This memo describes a search for the biaxial strain in the (100) plane at which ZrHfGe2O8 (P2) has a mean nearest-neighbour distance of 1.908 Å, with a tolerance of 0.001 Å. The calculations use r2SCAN in GPAW. Only the following settings can be evaluated: -1, -0.5, 0, +0.5 and +1 %.

At 0 %, the initial run gives 1.910 Å. At this stage the result is too high. It is known that stretching a crystal usually moves its atoms apart. The search therefore moves to -0.5 %, where the value is 1.908 Å. This meets the tolerance, and the search is complete after two runs.